Task: find the biaxial strain in the (001) plane at which the density of Y2O3 (Ia-3) reaches 5.149 g/cm³, within 0.010 g/cm³. Each run calculates the density with PBEsol in VASP 6.6.1. Each run must use one of the following settings: -1.2, 0, +1.2 and +2.4 %.

The first run, at +2.4 %, gives 5.011 g/cm³.

With the value too low, the search moves toward 0 % because stretching a crystal usually lowers its density. That run gives 5.121 g/cm³.

Not far enough yet. The run at −1.2 %, further in the same direction, gives 5.184 g/cm³.

The search ends without a match: the results for −1.2 % and 0 %, adjacent settings, lie on either side of 5.149 g/cm³, yet both miss the tolerance. 0 % comes closest, giving 5.121 g/cm³. Interpolating linearly between them gives about −0.5 %.